Search among crystals of three elements for a target band gap

Which of 14 crystals of three elements has a band gap of 2.17 eV, within 0.10 eV? The band gap is calculated for one candidate at a time, with PBE+D3 in CP2K 2026.2. Prior to these calculations, all structures were relaxed with PBE. The following table gives the known mean atomic mass of each candidate.

| candidate | structure | mean atomic mass (u) |
|---|---|---|
| ZnSiN2 | P3m1 | 30 |
| Ga5Sb3As2 | R3m | 86 |
| Si3SnO8 | C2 | 28 |
| RbAg3O2 | P-3m1 | 74 |
| K4ZnP2 | R-3m | 41 |
| Si5GeP8 | Pm | 33 |
| CaZn2As2 | P-3m1 | 64 |
| Si3GeC4 | R3m | 26 |
| Ge3Sn3N8 | R3 | 49 |
| AlGa2N3 | P3m1 | 35 |
| KNa3Au8 | P3m1 | 140 |
| GaInSe3 | R3c | 84 |
| Al3GaO6 | R3 | 25 |
| Cd3CuO4 | C2/m | 58 |

A trend known from earlier results for crystals of three elements was used: a higher mean atomic mass mostly goes with a smaller band gap. The first candidate is KNa3Au8, and its band gap comes out as 0.00 eV. A crystal with a lower mean atomic mass is required, as the last value is too low. Ga5Sb3As2, whose mean atomic mass is 86 u, yields 0.00 eV. Since the value is too low, a candidate with a lower mean atomic mass is chosen. AlGa2N3 (35 u) gives 2.19 eV. The target 2.17 eV is thereby met, so this crystal was taken as the one looked for.